This search looks among 11 crystals that contain sulfur for a minimum direct gap of 2.944 eV, within 0.100 eV, calculating one candidate at a time with r2SCAN+rVV10 in the unnamed code. The mean atomic mass of each candidate is already known and is listed below.

```
candidate,mean atomic mass (u)
SnS2 (P6_3mc),60.9
PH5C4SO4 (P-1),12.0
Pb6Te3SeS2 (Pmmm),147.4
H5C4SNO4 (P-1),10.9
ZrS2 (P6_3mc),51.8
CS2 (R-3c),25.4
PtS2 (P6_3mc),86.4
AsH5C4SO4 (P-1),14.9
GeSnS3 (P2_1/c),57.5
Pb2SeS (P4/mmm),131.4
PbS (rock salt),119.6
```

The choice is guided by earlier results for crystals that contain sulfur: those with a higher mean atomic mass mostly have a smaller minimum direct gap.

GeSnS3 is the first candidate. Its minimum direct gap is 1.858 eV.

Since the result is too low, AsH5C4SO4 is chosen for its lower mean atomic mass (14.9 u). It gives 2.978 eV.

This matches the target of 2.944 eV within the tolerance, and after two runs the crystal sought has been found.